**Screening films that contain boron for a target minimum direct gap**

In this exercise we look among 12 films that contain boron for one with a minimum direct gap of 2.460 eV, within 0.080 eV. The minimum direct gap is calculated for one candidate at a time with PBE in the unnamed code. For every candidate the mean nearest-neighbour distance is known from earlier calculations, and the table below summarises these values.

```
candidate         crystal structure                     film  mean nearest-neighbour distance (Å)
AlBN2(11-20)                   P3m1                    5.7 Å                                 1.59
AlBPN(11-20)                   P3m1                    7.9 Å                                 1.71
GaInBAs3(11-20)                P3m1                    5.9 Å                                 2.30
AlBAs2(11-20)                   R3m                   13.0 Å                                 2.17
B2Te5(100)                     I4/m                   16.0 Å                                 2.36
Al2BN3(100)                  Cmc2_1                   13.4 Å                                 1.69
InBPN(11-20)                   P3m1                    6.8 Å                                 1.76
InB3Sb2P2(11-20)                R3m                    9.3 Å                                 2.12
B7As2P5(110)                      –  11 Å, As at the surface                                 1.95
AlB2P3(110)                  Cmc2_1                   10.3 Å                                 2.02
B7P5N2(110)                       –   11 Å, N at the surface                                 1.80
GaBP2(11-20)                   P3m1                    8.8 Å                                 2.05
```

We can guide the search with a trend seen in earlier results for films that contain boron: where the mean nearest-neighbour distance is larger, the minimum direct gap is mostly smaller.

The first candidate is B7P5N2(110), and the calculation gives 0.853 eV.

Because the value is below the target, we look for a smaller mean nearest-neighbour distance and take AlBN2(11-20) (1.59 Å). Its result is 2.474 eV.

That makes this crystal the one sought, and no further candidates need to be checked.